Selection of a crystal with a given mean nearest-neighbour distance from crystals of four elements

Target: mean nearest-neighbour distance of 2.443 Å, tolerance 0.050 Å. Candidates: 10 crystals of four elements. Method: HSE06. Program: VASP. Calculations are made one candidate at a time.

The following table gives the mean atomic mass of every candidate, which is available in advance.

| candidate | mean atomic mass (u) |
|---|---|
| Pb8TeSe3S4 (Pm) | 134 |
| SiGeSn2O8 (I-4m2) | 39 |
| Rb2KNb3O9 (P3m1) | 42 |
| CsMg4As2P (P4/mmm) | 51 |
| Ga4Ge2SeS (I-4) | 67 |
| CdCu2SnS4 (I-42m) | 61 |
| Be2SiSnSb4 (I-4) | 81 |
| SnPbTeSe (Pm) | 133 |
| Ti2SiGeO8 (I-4m2) | 27 |
| LiGaHg2Te4 (I-4) | 124 |

Earlier results for crystals of four elements show that those with a higher mean atomic mass mostly have a larger mean nearest-neighbour distance. This guides the choice of candidates. Candidate 1: Pb8TeSe3S4. Calculated mean nearest-neighbour distance: 3.008 Å. The value is too high. Be2SiSnSb4, with its lower mean atomic mass of 81 u, is calculated next and yields 2.507 Å. A straight line through the last two results puts the target at a mean atomic mass of about 74 u. Of the remaining candidates, Ga4Ge2SeS (67 u) comes nearest. It gives 2.446 Å. This crystal meets the criterion, which concludes the search.